Target: a formation energy of -2.043 eV/atom, within 0.100 eV/atom. Candidates: 10 crystals of space group C222. I calculate them one by one with PBEsol, in VASP.

Earlier calculations give the mean nearest-neighbour distance of each candidate:

| candidate | mean nearest-neighbour distance (Å) |
|---|---|
| Hg5TeSe2S2 | 2.625 |
| NbW3O8 | 1.979 |
| ZrSi2O6 | 1.660 |
| AuPtSn8 | 2.800 |
| MgZn2S3 | 2.346 |
| Si2CO6 | 1.482 |
| PdPtPb8 | 2.873 |
| Zr2TiO6 | 1.873 |
| ZrTi2O6 | 1.824 |
| TiMo2Si6 | 2.514 |

Earlier results for crystals of space group C222 show that those with a larger mean nearest-neighbour distance mostly have a higher formation energy. I use this to choose candidates.

First candidate: TiMo2Si6. Result: -0.612 eV/atom. The result is above the target, so the next pick has a smaller mean nearest-neighbour distance. That is Zr2TiO6, with 1.873 Å, and it gives -3.141 eV/atom. Too low a result was obtained, and the next candidate, MgZn2S3, was picked for its larger mean nearest-neighbour distance of 2.346 Å. Its result is -1.002 eV/atom. Linear estimate: the target lies near a mean nearest-neighbour distance of 2.116 Å. The closest remaining candidate is NbW3O8 (1.979 Å), which gives -2.075 eV/atom. So this is the one, and I stop here.